We search 9 crystals of four elements for a formation energy of -1.67 eV/atom within 0.08 eV/atom, computing one candidate at a time with PBEsol in Quantum ESPRESSO 7.5.

The following table shows, for each candidate, the mean nearest-neighbour distance that earlier calculations report.

| candidate | structure | mean nearest-neighbour distance (Å) |
|---|---|---|
| BaCaTi2O6 | P4mm | 2.05 |
| HfAl2PbO6 | P4/mmm | 1.98 |
| Cs2Ge2Br3Cl3 | Cm | 2.75 |
| YScAl2N4 | C2/m | 2.11 |
| CaSc2GeO6 | Fm-3m | 2.18 |
| Y6ScInN8 | P2/m | 2.37 |
| Sc2Al2GaAs5 | Imm2 | 2.49 |
| Ba3SrTa2O9 | P-3m1 | 2.17 |
| TaVWN3 | Amm2 | 2.14 |

For crystals of four elements, previous calculations show that mean nearest-neighbour distance and formation energy mostly rise together. A larger mean nearest-neighbour distance thus points to a higher formation energy, and we choose accordingly.

The search begins with Sc2Al2GaAs5. The calculation yields a formation energy of -0.53 eV/atom.

The value is too high. Next is CaSc2GeO6, whose mean nearest-neighbour distance of 2.18 Å is smaller, and the result is -2.17 eV/atom.

That is too low, so the next candidate has a larger mean nearest-neighbour distance: Y6ScInN8, with 2.37 Å. It gives -1.63 eV/atom.

The value is close enough to -1.67 eV/atom, so this crystal is the answer.